This search concerns Rb2AgSbCl6 (Fm-3m): which biaxial strain in the (111) plane gives a strain normal to the plane of 3.2 %, within 0.3 %? Each run is an r2SCAN calculation in VASP. Only the settings -2.4, -1.2, +1.2 and +2.4 % are available, so the search is limited to these values.

First setting: -1.2 %. Result: 1.5 %.

Because a crystal that is stretched in a plane usually gets thinner across it and the current value is too low, the next setting to try is -2.4 %. This yields 3.0 %.

That result is close enough to the target of 3.2 %, and we stop after two runs.